### Which of the crystals that contain titanium reaches the wanted formation energy

Among 11 crystals that contain titanium, the one with a formation energy of -1.6920 eV/atom, within 0.1000 eV/atom, was sought by calculating one candidate after another with PBE in VASP. Previous calculations supply the mean nearest-neighbour distance for all candidates, listed in the table that follows.

```
candidate   structure  mean nearest-neighbour distance (Å)
Ti3Al2Ga         P2/m                               2.8051
TiIn          WC type                               3.0128
HfTi2IrSi4         Pm                               2.5131
TiAl2W         I4/mmm                               2.7568
ZrHf2Ti2N5       R-3m                               2.2041
TiNbCrN3         Imm2                               2.0916
BaSrZrTiO6       Pmmm                               2.1831
ZrTi2NbN4        P4mm                               2.1226
Ti2NbMoO8          Pm                               1.9825
TiTaMo10       I4/mmm                               2.7341
SrTiAl2O6       P-3m1                               1.9168
```

Since earlier results for crystals that contain titanium mostly pair a larger mean nearest-neighbour distance with a higher formation energy, candidates were chosen with this in mind.

The search begins with BaSrZrTiO6, which gives a formation energy of -3.2056 eV/atom. The value is too low, which points to a crystal with a larger mean nearest-neighbour distance, and TiTaMo10, whose mean nearest-neighbour distance is 2.7341 Å, yields -0.0925 eV/atom. From a straight line through the last two results, the target should lie at a mean nearest-neighbour distance of about 2.4510 Å. Among the remaining crystals, HfTi2IrSi4, at 2.5131 Å, is closest and gives -0.6236 eV/atom. Since the result lies above the target, the next candidate has a smaller mean nearest-neighbour distance. It is ZrHf2Ti2N5, at 2.2041 Å, and it gives -1.7206 eV/atom. The value is close enough to -1.6920 eV/atom to identify this crystal as the one sought, after four runs.